I used PBEsol in VASP 6.6.1 to find which of 10 point defects in crystals that contain oxygen reaches a change in volume per atom of −0.806 %. The tolerance was 0.200 %, and each run covered one candidate.

I looked up the distance to the site's neighbours for each candidate in earlier calculations. The table below lists them.

| candidate | crystal structure | defect | mean distance to neighbours (Å) |
|---|---|---|---|
| Sc2ZnSnO6 | R3 | Bi-doped, cell of 40 atoms | 2.2470 |
| SiO2 | P1 | P-doped, cell of 24 atoms | 2.2325 |
| Mg3Zn2O5 | R-3m | P-doped, cell of 40 atoms | 2.3191 |
| In2O3 | Ia-3 | Cd-doped, cell of 40 atoms | 2.2594 |
| HfO2 | Pca2_1 | 25% Nb | 2.1098 |
| MgIn4CdO8 | F-43m | 6.25% F | 2.3691 |
| Sn2TiO4 | P4_2/mbc | Bi-doped, cell of 28 atoms | 2.2862 |
| In6WO12 | R-3 | 4.17% N | 2.2150 |
| MgZn4Cd3O8 | P3m1 | 25% Ni | 1.9502 |
| CaZn2O3 | P3m1 | Fe-doped, cell of 24 atoms | 1.9797 |

Earlier results tell us something about point defects in crystals that contain oxygen. When the distance to the site's neighbours is larger, the change in volume per atom is mostly larger too. I relied on that. I started with MgIn4CdO8 with 6.25% F, which gives 1.960 %. That is too high. So the next candidate has a smaller distance to the site's neighbours: In6WO12 with 4.17% N, at 2.2150 Å. It gives 0.543 %. The linear estimate from the last two results points to a distance to the site's neighbours near 2.0683 Å. The closest remaining candidate is HfO2 with 25% Nb, with 2.1098 Å. Its result is −0.927 %. That matches the target of −0.806 %. The search ends with this crystal, after three runs.